The task was to identify, among 10 point defects in crystals that contain oxygen, a crystal with a change in volume per atom of 1.01 % ± 0.09 %. I calculated candidates one by one using PET-OMat-S in UPET.

I start from the distance to the site's neighbours of the candidates, which earlier calculations have already determined. The values are listed below.

```
candidate,crystal structure,defect,mean distance to neighbours (Å)
MoO3,ReO3 type,"Nb-doped, cell of 32 atoms",1.9753
LiNiO2,I4_1/amd,12.5% Ge,1.9296
Al2O3,C2/m,5.56% N,1.8581
Ag2O3,Fdd2,"Pb-doped, cell of 30 atoms",2.2160
SrTi2PbO6,I4mm,"Ag-doped, cell of 40 atoms",2.6729
Zr2HfTiO8,C222,"Y-doped, cell of 36 atoms",2.2194
ZnGa2O4,spinel,"Cd-doped, cell of 28 atoms",2.2292
HfSnO4,P-4m2,"V-doped, cell of 24 atoms",1.9239
Sr3GeO5,P-43m,"Al-doped, cell of 36 atoms",1.7838
SnO2,I4_1/amd,"F-doped, cell of 30 atoms",2.2693
```

I guide the choice by a trend seen in earlier results for point defects in crystals that contain oxygen: those with a larger distance to the site's neighbours mostly have a larger change in volume per atom.

1. I began with Al-doped Sr3GeO5, whose change in volume per atom I calculated as -0.51 %.
2. To bring the value up, I picked Nb-doped MoO3, with a larger distance to the site's neighbours (1.9753 Å), and got 1.48 %.
3. From a straight line through the last two results, the target lies at a distance to the site's neighbours of about 1.9301 Å. The run for LiNiO2 with 12.5% Ge, the nearest remaining candidate at 1.9296 Å, gave 1.02 %.

This crystal is the one I was looking for.